Searching among crystals that contain germanium for a chosen density

The task is to find which of 10 crystals that contain germanium has a density of 5.5 g/cm³, give or take 0.1 g/cm³. Each candidate is calculated in turn with LDA, using CP2K 2026.2. To guide the choice, the table below gives the mean atomic mass of each candidate, which is known in advance.

| candidate | mean atomic mass (u) |
|---|---|
| Mg2CuGeO4 (Cm) | 31.10 |
| Ge4PbS5 (I4/mmm) | 65.80 |
| ZnGeS2 (R-3m) | 50.53 |
| Si2Ge3Sn (I-4m2) | 65.46 |
| GeSn (Amm2) | 95.67 |
| Sc4GeTe7 (P-3m1) | 95.47 |
| SiGe2Sn3N6 (C2/m) | 51.13 |
| Ga2Ge2O7 (C2/c) | 36.06 |
| Ge2Sb2Te3Se2 (Cm) | 103.28 |
| Si4Ge7Sn5 (P3m1) | 75.89 |

Among crystals that contain germanium, a higher mean atomic mass has mostly gone together with a higher density in earlier results, and the search makes use of this.

The first candidate is Ga2Ge2O7, whose density comes out at 5.2 g/cm³. The last result lies below the target, which calls for a higher mean atomic mass. The candidate ZnGeS2, at 50.53 u, yields 4.9 g/cm³. The rule of thumb does not hold for ZnGeS2, whose result moved away from the target. Other things besides the mean atomic mass matter, so the search continues. To bring the value up toward the target, we take Ge4PbS5, with a higher mean atomic mass of 65.80 u. Its result is 5.5 g/cm³. The value now falls within the accepted range around the target, so this is the crystal the search was after.